Target effective electron mass in crystals that contain cadmium

Which of 9 crystals that contain cadmium has an effective electron mass of 0.11 mₑ, within 0.02 mₑ? We calculate the effective electron mass for one candidate at a time with GLLB-SC in GPAW. The crystal structures were relaxed with PBEsol before these calculations.

The following table gives the known minimum direct gap of the candidates. All values are from earlier calculations.

| candidate | structure | minimum direct gap (eV) |
|---|---|---|
| SrCdF4 | R-3m | 8.182 |
| MgCd3TeSe3 | P3m1 | 1.597 |
| BaCdF4 | R-3m | 7.956 |
| MgCd2HgTe4 | Cm | 1.497 |
| Be5CdSe6 | P3m1 | 2.612 |
| TiCd2SnO6 | R3 | 4.381 |
| MgCdTe2 | R3m | 2.406 |
| Mg3CdSe3S | R3m | 3.944 |
| CdGePbS4 | I-4 | 3.671 |

Earlier results for crystals that contain cadmium show that those with a larger minimum direct gap mostly have a larger effective electron mass. This guides the choice.

1. First candidate: TiCd2SnO6. Result: 0.38 mₑ.
2. The result is above the target. Next is MgCdTe2, whose minimum direct gap is smaller, at 2.406 eV. It gives 0.14 mₑ.
3. Too high. We pick a candidate with a smaller minimum direct gap, MgCd3TeSe3 (1.597 eV). The result is 0.13 mₑ.

This crystal is the match. The search took three runs.